Which thickness of a film with (100) faces brings the density of states near the Fermi level of CoPd (C2/m) to 1.305 states/eV per atom, within 0.007 states/eV per atom? The answer is sought with PBE in VASP 6.6.1. Calculations are available only at the following settings: 4.4, 8.7, 13.1 and 17.4 Å.

At 4.4 Å, the result is 1.381 states/eV per atom. Starting at an extreme setting gave a value above the target. The remaining candidates therefore all lie on one side, and 13.1 Å is tried next. The result is 1.265 states/eV per atom. The results at 4.4 Å and 13.1 Å enclose the target. A run at 8.7 Å gives 1.304 states/eV per atom. With this value inside the tolerance, no further runs are needed.